## Crystals that contain germanium: selection by minimum direct gap

Calculations with SCAN in VASP 6.6.1 are made for one candidate after another, to find which of 11 crystals that contain germanium has a minimum direct gap of 1.24 eV within 0.07 eV. Structural relaxation had been carried out earlier with rev-vdW-DF2, not with the method of these calculations. The following table lists the mean atomic mass of each candidate, which is already known.

```
candidate            mean atomic mass (u)
ZnGeSn2O4 (Cm)                       54.9
GaGe2BiSe5 (P3m1)                    91.0
Ge2SbAsTe5 (P3m1)                   108.9
GeSnO2 (Pmc2_1)                      55.8
Ge2SeS (Pmn2_1)                      64.1
GeBi2Sb2Te7 (P-3m1)                 135.6
GeBiSbS4 (R3m)                       75.9
ScGe2SbTe5 (P3m1)                   105.6
GeSb2Te2Se2 (R3m)                   104.2
GeSnO2 (Cmc2_1)                      55.8
GeSnSe2 (Cmc2_1)                     87.3
```

Earlier results for crystals that contain germanium show that those with a higher mean atomic mass mostly have a smaller minimum direct gap. This guides the choice of candidates.

First, GeBiSbS4 is calculated, giving 0.30 eV. The value lies below the target. The next candidate has a lower mean atomic mass: ZnGeSn2O4, at 54.9 u, which gives 1.40 eV. The value lies above the target. The next candidate has a higher mean atomic mass: Ge2SeS, at 64.1 u, which gives 1.23 eV. The crystal therefore meets the requirement, and the search stops after three runs.